Which pressure gives InAuSeS (R3m) the lattice parameter c we want?

Calculations with PBE, run in VASP, are used here to find the pressure that brings the lattice parameter c of InAuSeS (R3m) to 18.8566 Å within 0.0200 Å. The calculations can only be run at a fixed set of settings: 0, 2, 4 and 6 GPa.

The first run, at 0 GPa, gives 19.0305 Å.

The result so far is too high, and physics points the way: pressure usually shortens the lattice parameters. Moving accordingly to 4 GPa gives 18.7095 Å.

Going by a straight line through the last two runs, the target should be near 2.2 GPa. The nearest setting, 2 GPa, produces 18.8583 Å.

Close enough: the search is complete.